Tuning the maximum zone-centre phonon frequency without LO shift of TiPt3 (Cu3Au type) by biaxial strain in the (001) plane

Which biaxial strain in the (001) plane gives TiPt3 (Cu3Au type) a maximum zone-centre phonon frequency without LO shift of 174.73 cm⁻¹, within 0.50 cm⁻¹? Runs with PBEsol in VASP settle it. The search is limited to -2.4, -1.2, 0, +1.2 and +2.4 %, as runs at other settings are not possible.

The first run, at 0 %, gives 177.74 cm⁻¹. The result is too high, and a single run cannot tell which way to move. At -2.4 % it is 198.80 cm⁻¹.

Moving the other way, to +2.4 %, gives 173.82 cm⁻¹, after the last step led away from the target. The target sits between the runs at 0 % and +2.4 %, so the next run is at +1.2 %, with 175.03 cm⁻¹. This is within the tolerance of the target, so the search ends.